This section searches for the share of Si replaced by Sn that gives SiC (zinc blende) a mean nearest-neighbour distance of 1.919 Å, with a tolerance of 0.010 Å. All runs use MACE-MPA-0, as implemented in MACE 0.3.16. Calculations are available only at 0, 25, 50, 75 and 100 %.

A first calculation at 50 % gives 1.997 Å.

This is too high, and one run does not show in which direction to go, so a second run is made at 75 %. It gives 2.033 Å.

The wrong direction was taken. At 0 %, on the other side, the value is 1.899 Å.

The target lies between the results at 0 % and 50 %, so the next run is at 25 %, between the two. It gives 1.950 Å.

The results for 0 % and 25 %, two neighbouring settings, lie on either side of 1.919 Å and both miss the tolerance. The best available setting is 0 %, giving 1.899 Å. By linear interpolation, the target corresponds to approximately 10 %.